**Screening crystals of space group Imm2 for a prescribed density of states near the Fermi level**

To identify which of 9 crystals of space group Imm2 has a density of states near the Fermi level of 0.30 states/eV per atom within 0.02 states/eV per atom, we compute the density of states near the Fermi level of individual candidates sequentially with PBEsol in Quantum ESPRESSO. Prior to these calculations, all structures had been relaxed using r2SCAN.

The candidates and their known mean atomic mass are listed as follows.

| candidate | mean atomic mass (u) |
|---|---|
| Si2C | 23 |
| ZrHf2Ti2N5 | 61 |
| HfNbW2Mo2 | 138 |
| Ti2Ta2NbC5 | 61 |
| ZrHfW2Mo2 | 138 |
| Cu2GeSe3 | 73 |
| WMo3N2 | 83 |
| Ta3WN2 | 126 |
| Al3WN2 | 49 |

Among crystals of space group Imm2, previous calculations indicate that a higher mean atomic mass generally accompanies a higher density of states near the Fermi level, and the selection is made accordingly.

The first candidate is WMo3N2, with a calculated density of states near the Fermi level of 0.54 states/eV per atom. This result is too high, so a crystal with a lower mean atomic mass is chosen next: Si2C, with a mean atomic mass of 23 u. It gives 0.13 states/eV per atom. A straight line through the last two results places the target at a mean atomic mass of about 48 u. Among the remaining candidates, Al3WN2 (49 u) comes closest and gives 0.44 states/eV per atom. After three runs, no crystal satisfying the criterion was identified. The closest result is 0.44 states/eV per atom for Al3WN2. According to the guiding rule and the data collected, the sought crystal should exhibit a mean atomic mass between 23 u and 49 u, and none of the candidates not yet examined lies there.